Adjustment of strain along [100] under uniaxial stress to reach the required volume per atom of HfO2 (Pca2_1)

At which strain along [100] under uniaxial stress does the volume per atom of HfO2 (Pca2_1) come to 11.32 Å³, within 0.01 Å³? PET-OMat-S calculations in UPET were used to find out. Runs were possible only at 0, +0.8, +1.6 and +2.4 %.

A first calculation at 0 % returned 11.25 Å³.

Because stretching a crystal usually gives it more volume, and because the value so far was too low, the search continued with +1.6 %. This run gave 11.36 Å³.

The last two runs, joined by a straight line, indicated about +1.02 %. At +0.8 %, the closest available, the result was 11.30 Å³.

Between the neighbouring settings +0.8 % and +1.6 % the result crossed 11.32 Å³, but no available setting came within the tolerance. The best result was 11.30 Å³, from +0.8 %. A linear estimate placed the crossing near +1.07 %.